We look for a Fermi velocity of 9.0 ×10⁵ m/s, within 0.2 ×10⁵ m/s, among 12 crystals of space group P-3m1. Each candidate is calculated separately. The method is r2SCAN, the program VASP 6.6.1. We did not relax the structures again. They had been relaxed with PBE before.

We start from the mean atomic mass, which is known for all candidates:

| candidate | mean atomic mass (u) |
|---|---|
| FeCo3 | 58.2 |
| HfMoN2 | 75.6 |
| TaW2 | 182.9 |
| MnCuTe2 | 93.4 |
| AgPtSn2 | 135.1 |
| NiPtSn2 | 122.8 |
| CuAuSn2 | 124.5 |
| MnCrAs2 | 64.2 |
| ZrMoN2 | 53.8 |
| AuPtSn2 | 157.4 |
| HfWN2 | 97.6 |
| VWSb2 | 119.6 |

We choose the next candidate with a rule from earlier results. For crystals of space group P-3m1, the Fermi velocity is mostly higher when the mean atomic mass is higher. Our first choice is FeCo3. The calculated Fermi velocity is 3.1 ×10⁵ m/s. The value is below the target. Next comes AgPtSn2, whose mean atomic mass is higher at 135.1 u. The result is 8.9 ×10⁵ m/s. AgPtSn2 meets the target with 8.9 ×10⁵ m/s. The search took two runs.